Which of 9 crystals that contain gallium has a band gap of 2.41 eV, within 0.03 eV? The band gap is calculated with r2SCANh in VASP, one candidate at a time. The crystal structures were relaxed beforehand with PBE+D3(BJ).

The mean atomic mass is already known for every candidate:

| candidate | structure | mean atomic mass (u) |
|---|---|---|
| GaIn3Se2S2 | P3m1 | 79.5 |
| Al2Ga9InSe3S9 | P31m | 55.1 |
| AlGa3SeS3 | P3m1 | 51.4 |
| GaS | P6_3/mmc | 50.9 |
| AlGa9In2Se3S9 | P31m | 58.7 |
| Ga2SeS | R3m | 62.6 |
| Ga3InSeS3 | P3m1 | 62.4 |
| GaInTe2 | P-6m2 | 109.9 |
| GaS | R-3m | 50.9 |

Previous results for crystals that contain gallium suggest a link: a higher mean atomic mass mostly comes with a smaller band gap. The choice of candidates follows this.

For a start, AlGa9In2Se3S9 is taken. Its band gap is 2.29 eV. That is too low, so the next candidate has a lower mean atomic mass: Al2Ga9InSe3S9, with 55.1 u. It gives 2.28 eV. This is against the rule of thumb: Al2Ga9InSe3S9 lies further from the target. Other factors besides the mean atomic mass matter. The search continues. Since the value is too low, GaS (R-3m) is chosen next for its lower mean atomic mass, 50.9 u. It gives 2.40 eV. The result meets the target value 2.41 eV. This crystal is the one sought, found after three runs.